The question is at which biaxial strain in the (110) plane the density of SrVO3 (cubic perovskite) reaches 5.41 g/cm³, within 0.01 g/cm³, and PBE calculations in GPAW 26.7.0 are used to find it. We can run the calculation at -1.5, -1, -0.5 and 0 % and at no other setting.

The first run, at 0 %, gives 5.34 g/cm³. The value so far is too low, and since stretching a crystal usually lowers its density, the next setting to try is -1 %, which gives 5.41 g/cm³. That falls within the tolerance, so no further runs are needed.